# Biaxial strain in the (0001) plane required for a target mean nearest-neighbour distance of Mn2FeTe3 (R32)

The biaxial strain in the (0001) plane is sought at which Mn2FeTe3 (R32) has a mean nearest-neighbour distance of 2.762 Å within 0.001 Å. Each run is a PET-OMat-S calculation in UPET 0.3.1. Calculations are available only at -2.25, -1.5, -0.75 and 0 %.

Starting at 0 % gives 2.767 Å. The value so far is too high. Since stretching a crystal usually moves its atoms apart, the next setting is −1.5 %, which gives 2.752 Å. A linear estimate from the last two runs puts the target near −0.50 %. The closest setting available is −0.75 %, which gives 2.762 Å. The target 2.762 Å is met within the tolerance, which ends the search after three runs.